A target maximum zone-centre phonon frequency without LO shift among crystals of space group Pmm2

Among 12 crystals of space group Pmm2, I searched for one whose maximum zone-centre phonon frequency without LO shift is 228.86 cm⁻¹ to within 6.00 cm⁻¹. Each candidate was calculated separately with WC in SIESTA 5.4.2. The candidates and their known mean atomic mass are as follows.

```
candidate,mean atomic mass (u)
Ge4TeSe2S,76.0
Zn4TeSe2S,72.4
HgPbTeSe,153.6
Pb4TeSe2S,143.3
MgZnTeSe,74.1
GaIn3As3P,83.7
Sn4TeSe2S,99.1
CdHgTeSe,129.9
GaIn3As3N,81.6
GaIn3Sb4,112.7
GaInSbP,84.3
GaInSbAs,95.3
```

Among crystals of space group Pmm2, earlier results indicate that a higher mean atomic mass usually comes with a lower maximum zone-centre phonon frequency without LO shift. This tells me which candidate to try.

Starting candidate: GaInSbP, result 302.66 cm⁻¹. The result is above the target. Next came GaIn3Sb4, with a higher mean atomic mass of 112.7 u, which gave 204.24 cm⁻¹. From a straight line through the last two results, the target lies at a mean atomic mass of about 105.6 u. The run for Sn4TeSe2S, the nearest remaining candidate at 99.1 u, gave 176.14 cm⁻¹. For Sn4TeSe2S the value moved the wrong way, so the mean atomic mass is only a rough guide. The search continued. Since the value falls short of the target, I took GaInSbAs, whose mean atomic mass is lower at 95.3 u. The result was 226.40 cm⁻¹. This crystal is the one I was looking for.